To find the biaxial strain in its plane at which WMoS4 (single layer) has a maximum zone-centre phonon frequency without LO shift of 444.6 cm⁻¹ (within 1.0 cm⁻¹), I ran a series of PET-OMat-S calculations in UPET. The available settings are limited to 0, +1, +2 and +4 %, so the answer has to be taken from among these.

At 0 %, the calculation gives 447.6 cm⁻¹. Since the starting point was an extreme setting and the result was too high, the search can only move in one direction. The next candidate is +2 %, and it yields 437.6 cm⁻¹. A straight line through the last two runs reaches the target at about +0.6 %. The nearest available setting is +1 %, which gave 442.6 cm⁻¹. The target of 444.6 cm⁻¹ falls between the results obtained at the neighbouring settings 0 % and +1 %. Neither is within the tolerance, so no setting is found. The closest result is the one for +1 %, namely 442.6 cm⁻¹. A linear estimate between the two points gives about +0.6 %.